**Determination of the thickness of a hydrogen-capped film with (100) faces at which SiGe (Pmma) attains a target minimum direct gap**

For SiGe (Pmma), the thickness of a hydrogen-capped film with (100) faces giving a minimum direct gap of 1.6 eV, with a tolerance of 0.1 eV, was searched for. The calculations were carried out at the PBE level using GPAW 26.7.0. Only the settings 4, 5.9, 7.9 and 9.9 Å can be used for the runs.

A first calculation was made at 4 Å, yielding 2.2 eV. A value above the target was obtained in the first run, which used a setting at one end of the range. The search is therefore continued on the one remaining side, with 5.9 Å. The result is 1.6 eV. The target of 1.6 eV is thus met within the tolerance, and the search is ended after two runs.